The target is a maximum gap near the Fermi level of 1.161 eV, within 0.030 eV, and the candidates are 9 point defects in crystals that contain platinum. Calculations with PBE in the unnamed code are run for one of them at a time. From earlier calculations we already know the change in volume per atom of every candidate. They are collected here.

```
candidate	crystal structure	defect	change in volume (%)
ZnPt3O6	Cmmm	Co-doped, cell of 40 atoms	-1.782
HfPtSe2S2	Imm2	Al-doped, cell of 24 atoms	-2.240
Cs2PtCl6	Fm-3m	Se-doped, cell of 36 atoms	0.432
PtSnSe2S2	Imm2	6.25% Cl	0.115
ZrPtSn	half-Heusler	Pb-doped, cell of 48 atoms	0.271
Ti2AlPt2P	R3m	Au-doped, cell of 24 atoms	1.243
YPtSb	half-Heusler	Zr-doped, cell of 24 atoms	-0.667
Ba4Ti2PtO10	Cmce	Nb-doped, cell of 34 atoms	2.012
CsKPtBr3Cl3	R3m	Na-doped, cell of 36 atoms	0.163
```

For point defects in crystals that contain platinum, earlier results suggest that where the change in volume per atom is larger, the maximum gap near the Fermi level is mostly larger as well. That points us toward the next candidate.

The search begins with Zr-doped YPtSb, whose maximum gap near the Fermi level turns out to be 0.265 eV. The result falls short of the target. Next comes Nb-doped Ba4Ti2PtO10, with a larger change in volume per atom of 2.012 %, and it gives 1.146 eV. The search is complete after two runs, since this crystal meets the requirement.